### A search of crystals that contain nickel for a given density

The question to be answered is which of 11 crystals that contain nickel has a density of 12.88 g/cm³, within 0.30 g/cm³. The density is calculated for one candidate at a time with PBEsol in VASP.

The mean atomic mass of each candidate is already known and is listed below.

| candidate | structure | mean atomic mass (u) |
|---|---|---|
| CoNiSi4 | P4/mmm | 38.33 |
| Cd3Ni4Si3 | Pm | 65.63 |
| Fe3Co3Ni3PdPt2 | Pm | 84.75 |
| Co3Ni3Ru2 | P-4m2 | 69.38 |
| Al4CoNiIr2 | Cmmm | 76.25 |
| NiCu2Pt | R3m | 95.22 |
| Ni2CuRu2 | C2/m | 76.61 |
| Ni2PtSi2Ge | Pmm2 | 73.54 |
| Al5Ni2Pt2Ir | Cm | 83.47 |
| La2NiP2Se | P-6m2 | 79.57 |
| LaZnNi2 | P6_3/mmc | 80.42 |

The selection is guided by earlier results for crystals that contain nickel, in which a higher mean atomic mass mostly accompanies a higher density.

The first candidate chosen is Fe3Co3Ni3PdPt2. Its density is calculated as 11.85 g/cm³. A value below the target calls for a crystal with a higher mean atomic mass. The choice falls on NiCu2Pt (95.22 u), which yields 12.86 g/cm³. This result is within the tolerance of the target, so the search among the crystals is complete.